Adjusting biaxial strain in the (001) plane to reach a target electronic permittivity for Si2N2O (Cmc2_1)

This section describes a search for the biaxial strain in the (001) plane at which the calculated electronic permittivity of Si2N2O (Cmc2_1) equals 3.411 within 0.007. All runs used PBEsol as implemented in VASP. Runs are available at -4.5, -3, -1.5 and 0 % and at no other settings.

The first run, at 0 %, gives 3.392. An undershoot at the very first run, which used the outermost setting, leaves a single direction open. Moving one step in that direction, to −3 %, gives 3.461. From the last two runs, a linear estimate puts the target at approximately −0.8 %. At −1.5 %, the closest available setting, the value is 3.415. This meets the target within the tolerance, and the search is therefore complete.